# Setting the in-plane stress of Bi3SbTe4Se2 (Pm) by biaxial strain in the (010) plane

Objective: find the biaxial strain in the (010) plane at which the in-plane stress of Bi3SbTe4Se2 (Pm) reaches 0.6 GPa, within 0.1 GPa. Method: r2SCAN+D3(BJ) calculations in VASP. Only the settings -2, -1, +1 and +2 % can be run.

The search starts at -2 %, which gives -1.4 GPa. More stretching needs more tensile stress. With the value too low, this points to +1 % as the next setting. Result: 0.6 GPa. This is within tolerance of the target, and the search ends.